**Tuning the volume per atom of FePd3 (Cu3Au type) through the biaxial strain in the (110) plane**

We want to find the biaxial strain in the (110) plane at which the volume per atom of FePd3 (Cu3Au type) reaches 14.44 Å³, within 0.02 Å³. To answer this, we run MEAM calculations in LAMMPS. Keep in mind that runs are possible at 0, +0.8, +1.6 and +2.4 % and at no other settings.

The first run, at 0 %, gives 14.23 Å³. We know that stretching a crystal usually gives it more volume. With the current value too low, this points to +0.8 % as the next setting, and the run there gives 14.34 Å³. If we draw a straight line through the last two results, it meets the target near +1.53 %. We therefore run at +1.6 %, the closest available setting, and obtain 14.45 Å³. The result is within the tolerance of the target value, so no further runs are needed. In total the search took three runs.